For SiSn (zinc blende), we look for the biaxial strain in the (111) plane that gives a density of 4.469 g/cm³, accepting a deviation of 0.020 g/cm³. The runs are done with CP2K at the PBE+D3 level. No settings other than -4.5, -3, -1.5 and 0 % can be used for a run.

Run 1 is made at −4.5 %. Result: 4.686 g/cm³. Known from physics: stretching a crystal usually lowers its density. With the current value too high, the search moves to −3 % and obtains 4.574 g/cm³. A straight line through the two latest points gives about −1.6 %. We run the nearest available setting, −1.5 %, and get 4.464 g/cm³. Since this value is within the tolerance, we stop here, after three runs.